Among 13 silver-doped crystals that contain nickel, which one has a substitution energy of 1.743 eV, to within 0.100 eV? Each candidate is calculated in turn with r2SCAN, using the unnamed code.

For each candidate the distance to the site's neighbours is known from earlier work, and the values are shown below.

| candidate | crystal structure | defect | mean distance to neighbours (Å) |
|---|---|---|---|
| FeNiSb | R3m | Ag-doped, cell of 24 atoms | 2.68 |
| NiSi2 | fluorite | Ag-doped, cell of 24 atoms | 2.47 |
| MnNiHO3 | Cmc2_1 | Ag-doped, cell of 24 atoms | 2.13 |
| NiB | Cmcm | Ag-doped, cell of 24 atoms | 2.30 |
| GaNiPdAs | Pmn2_1 | Ag-doped, cell of 32 atoms | 2.73 |
| InNi | P6/mmm | Ag-doped, cell of 36 atoms | 2.63 |
| HfNi2Si2 | I4/mmm | Ag-doped, cell of 25 atoms | 2.40 |
| CoNi4Si10 | Immm | Ag-doped, cell of 30 atoms | 2.51 |
| NiPdSi2 | Pmn2_1 | Ag-doped, cell of 32 atoms | 2.63 |
| CoNi3Si8 | Cmmm | Ag-doped, cell of 24 atoms | 2.49 |
| NiCuPd4Sn2 | Pmmm | Ag-doped, cell of 32 atoms | 2.81 |
| Ni2PtIrSi4 | Pm | Ag-doped, cell of 32 atoms | 2.67 |
| Ti2NiPtSi2 | Pmn2_1 | Ag-doped, cell of 24 atoms | 2.73 |

Previous work on silver-doped crystals that contain nickel shows that a larger distance to the site's neighbours mostly comes with a lower substitution energy, which gives us a sensible order in which to try the candidates.

1. For Ag-doped CoNi3Si8, the first candidate, the calculated substitution energy is 3.969 eV.
2. Too high. A larger distance to the site's neighbours should help, so Ag-doped NiCuPd4Sn2 is next, with a distance to the site's neighbours of 2.81 Å. It gives 0.514 eV.
3. The last two results, joined by a straight line, point to a distance to the site's neighbours near 2.70 Å. We therefore try Ag-doped FeNiSb (2.68 Å), the nearest remaining candidate, and obtain 1.842 eV.

As this falls within the tolerance, the search ends with this crystal, after three runs in total.